Adjusting the strain along [001] under uniaxial stress to set the mean nearest-neighbour distance of MgSc4ZnO8 (F-43m)

For MgSc4ZnO8 (F-43m), we searched for the strain along [001] under uniaxial stress yielding a mean nearest-neighbour distance of 2.0719 Å within 0.0006 Å, with each run calculated at the SevenNet-l3i5 level in SevenNet. Runs can be carried out only at -2.4, -1.2, 0, +1.2 and +2.4 %, with no intermediate settings.

Starting at 0 %, we obtain 2.0678 Å.

So far the value is too low. It is known that stretching a crystal usually moves its atoms apart, and the search therefore continues with +2.4 %, for which we obtain 2.0733 Å.

Since the target falls between the values at 0 % and +2.4 %, we chose +1.2 %, which lies in between, and obtained 2.0703 Å.

Between the neighbouring settings +1.2 % and +2.4 %, the result passes through the target of 2.0719 Å, yet neither of them lies within the tolerance. The setting +2.4 % comes closest, giving 2.0733 Å, and a straight line between the two results reaches the target at about +1.8 %.